Finding the biaxial strain in the (10-10) plane that gives ScTlS2 (P6_3/mmc) a target in-plane stress

We ask at which biaxial strain in the (10-10) plane the in-plane stress of ScTlS2 (P6_3/mmc) reaches -1.240 GPa, within 0.200 GPa. We answer this with PBEsol calculations in the unnamed plane-wave code. Calculations are available only at -2, -1, +1 and +2 %.

The first run, at +1 %, gives 1.131 GPa. The current result is too high. It is known that more stretching needs more tensile stress. This points to -2 %, which yields -2.485 GPa.

The last two runs define a straight line. This line meets the target at about -1.0 %. We use -1 %, the nearest available setting, and obtain -1.206 GPa. The result -1.206 GPa at -1 % lies within the tolerance. The search ends after three runs.